Here is the question. Which of these 8 crystals of space group Imma has a shortest interatomic distance of 2.49 Å, within 0.02 Å? We calculate the shortest interatomic distance one candidate at a time, with PBEsol in the unnamed plane-wave code. One thing is known in advance: the mean atomic mass. This table gives it for each candidate.

| candidate | mean atomic mass (u) |
|---|---|
| SiO2 | 20.03 |
| Bi | 208.98 |
| SrZrO3 | 45.37 |
| Ca3SiO | 32.86 |
| Ca3GeO | 41.77 |
| BaPbO3 | 78.51 |
| SrRuO3 | 47.34 |
| SrHfO3 | 62.82 |

Among crystals of space group Imma, earlier results link the two properties. A higher mean atomic mass mostly comes with a larger shortest interatomic distance. That guides the next choice.

First up is SiO2, which gives 1.60 Å. Too low. We move to BaPbO3, whose mean atomic mass is higher at 78.51 u. That gives 2.18 Å. Below target. We go to Bi, with its higher mean atomic mass of 208.98 u, and get 3.23 Å. Here is where the search ends. The results so far, together with the rule we searched by, put the wanted crystal at a mean atomic mass between 78.51 u and 208.98 u. None of the untried candidates falls in that window. The closest we got was BaPbO3, at 2.18 Å. That took three runs in total.